The question addressed here is at which pressure the volume per atom of In2Se3 (P6_1) reaches 26.996 Å³, within 0.080 Å³, and it is answered by LDA calculations in VASP 6.6.1. Calculations are available only at 0, 0.5, 1, 1.5 and 2 GPa, so the answer can be given only in terms of these settings.

At 0 GPa, the initial run produces 27.466 Å³. It is established that pressure lowers the volume per atom. As the value found up to this point is too high, the search continued at 1 GPa, where the calculation gave 26.547 Å³. A straight line through the last two runs reaches the target at about 0.51 GPa. The nearest available setting is 0.5 GPa, which gives 26.987 Å³. The result is thus within the tolerance, which concludes the search after three runs.